I ask which of 11 crystals of space group R3m has a density of 4.42 g/cm³, within 0.20 g/cm³, and calculate the density for one candidate at a time with PBE+D3(BJ) in Quantum ESPRESSO.

I list the candidates with their mean atomic mass, which is known in advance.

| candidate | mean atomic mass (u) |
|---|---|
| InBi2SbS6 | 84.69 |
| GaAgSeS | 72.16 |
| Sb2Te2Se | 115.54 |
| In2AsP | 83.88 |
| InSbTe3 | 123.88 |
| RbNaI2O8 | 40.85 |
| GaAgSeO | 68.14 |
| Al4SbAs3 | 56.81 |
| Al2B2SbN3 | 29.92 |
| RbNaCl2O8 | 25.61 |
| RbNaBr2O8 | 33.02 |

Among crystals of space group R3m, a higher mean atomic mass has mostly gone with a higher density in earlier results. I let this guide which candidate to try.

1. Sb2Te2Se comes first and gives 6.49 g/cm³.
2. To bring the value down I take GaAgSeO, whose mean atomic mass of 68.14 u is lower. It yields 6.71 g/cm³.
3. With GaAgSeO the value moved the wrong way, which shows that mean atomic mass is not the only factor. I carry on. To bring the value down I take Al2B2SbN3, whose mean atomic mass of 29.92 u is lower. It yields 4.50 g/cm³.

With this result the crystal matches the target, and I stop.